At what biaxial strain in its plane does AgBiPCl (single layer) reach a film height of 4.500 Å, to within 0.009 Å? Calculations with PBEsol in GPAW answer this. Any answer must be taken from the settings that can actually be run, which are -1, 0, +1 and +2 %.

Starting at -1 %, the result is 4.562 Å. With the first run at the end of the available range and its result too high, the search can only move one way. Next is 0 %, which gives 4.506 Å. The result lies within the tolerance, which ends the search after two runs.